At which strain along [100] under uniaxial stress does the density of RuPbO3 (I4/mcm) reach 9.827 g/cm³, within 0.007 g/cm³? To answer this, we ran PBEsol calculations in VASP. Runs exist for -3.6, -2.4, -1.2 and 0 % and for no other settings.

The first run, at 0 %, gives 9.806 g/cm³. The value so far is too low. Since stretching a crystal usually lowers its density, the next setting to try is -2.4 %, which gives 9.876 g/cm³. A straight line through the last two runs reaches the target at about -0.7 %. The nearest available setting is -1.2 %, which gives 9.840 g/cm³. Neither -1.2 % nor 0 % gives a result within the tolerance, although the target of 9.827 g/cm³ lies between them and no setting sits in between. The best available is -1.2 %, which gives 9.840 g/cm³. Drawing a straight line between the two results, the target would be reached at roughly -0.7 %.